Which of 12 crystals of space group R3m gives a density of 11.233 g/cm³? We accept results within 0.100 g/cm³. Calculations use PET-OMat-S in UPET, one candidate at a time.

For all candidates, the mean atomic mass is known in advance:

```json
[
  {"candidate": "Al4Ga3As2P5", "mean atomic mass (u)": 44.4},
  {"candidate": "ZrSi3Ge3C", "mean atomic mass (u)": 50.7},
  {"candidate": "AlGa3InP5", "mean atomic mass (u)": 50.6},
  {"candidate": "AlGaIn2Sb4", "mean atomic mass (u)": 101.7},
  {"candidate": "Si4Ge4SnC", "mean atomic mass (u)": 53.4},
  {"candidate": "TaNbMo3", "mean atomic mass (u)": 112.3},
  {"candidate": "Co3Si2SeS", "mean atomic mass (u)": 49.1},
  {"candidate": "Zn3Cd2Te2S3", "mean atomic mass (u)": 77.2},
  {"candidate": "Cd5Te2Se2S", "mean atomic mass (u)": 100.7},
  {"candidate": "NaCNO", "mean atomic mass (u)": 16.3},
  {"candidate": "ScZnAsSe", "mean atomic mass (u)": 66.1},
  {"candidate": "Si2Sn3", "mean atomic mass (u)": 82.5}
]
```

We pick candidates using earlier results for crystals of space group R3m. In that group, mean atomic masses and densities mostly rise together.

For ZrSi3Ge3C, the first candidate, we get 4.427 g/cm³. Below target. The next choice is AlGaIn2Sb4, with a higher mean atomic mass of 101.7 u. Its result is 5.073 g/cm³. The value falls short. TaNbMo3 has a higher mean atomic mass, namely 112.3 u. We calculate it and get 11.184 g/cm³. This crystal meets the target of 11.233 g/cm³ within the tolerance. We stop here, after three runs.